To find which of 14 crystals of four elements reaches a formation energy of −0.888 eV/atom within 0.100 eV/atom, we ran PBEsol calculations in VASP 6.6.1, one candidate at a time.

For each candidate, the mean atomic mass was known beforehand:

| candidate | structure | mean atomic mass (u) |
|---|---|---|
| LaGaInCo | Cmmm | 95.6 |
| Cs2SnBrCl5 | I4mm | 71.3 |
| Ga2In3Sb4As | R3m | 104.6 |
| Zn2Al3InO8 | R-3m | 32.5 |
| Al2Ni2CuRu | P-4m2 | 56.0 |
| Ba2NbSbO6 | P4/mmm | 58.5 |
| B2AsPO8 | I-4 | 21.3 |
| ZrHfAl2Au2 | P-62m | 119.6 |
| KLaZr2O6 | Amm2 | 45.6 |
| Zn6Te3Se2S | P31m | 80.4 |
| MgSc4ZnS8 | F-43m | 37.6 |
| Hf2Ta2NbC5 | R-3m | 87.2 |
| MnAgPtPb | P-42m | 141.3 |
| SrPd2SbAs | I4mm | 99.4 |

The choice followed earlier results for crystals of four elements, in which a higher mean atomic mass was mostly accompanied by a higher formation energy.

We started with B2AsPO8, which gave −2.088 eV/atom. The value was below the target. We moved to a higher mean atomic mass and took Ba2NbSbO6 (58.5 u), which gave −2.518 eV/atom. This went the wrong way for Ba2NbSbO6, contrary to the rule of thumb. Clearly the mean atomic mass did not account for everything, and the search continued. Since the result was too low, we chose Ga2In3Sb4As, with a higher mean atomic mass (104.6 u). Its result was −0.099 eV/atom. A straight line through the last two results put the target at a mean atomic mass of about 89.6 u. The nearest remaining candidate was Hf2Ta2NbC5 (87.2 u), which gave −0.830 eV/atom. This was the crystal we were looking for, so the search ended after four runs.